### Setting the formation energy of Sn2SeS3 (P-3m1) by varying the share of Sn replaced by Hf

Which share of Sn replaced by Hf gives Sn2SeS3 (P-3m1) a formation energy of -1.809 eV/atom, allowing 0.060 eV/atom? The answer comes from calculations with r2SCAN+D3(BJ), run in VASP 6.6.1. Runs can only be done at 0, 25, 50, 75 and 100 %. Nothing in between is available.

The first run, at 25 %, gives -0.808 eV/atom. With the value too high and no trend from one run, the next calculation at 50 % gives -1.127 eV/atom.

The value moved toward the target without reaching it. Going further, to 75 %, gives -1.451 eV/atom. The target is still ahead in the same direction. At 100 %, the result is -1.810 eV/atom. That is close enough to the target of -1.809 eV/atom, so the search stops here after four runs.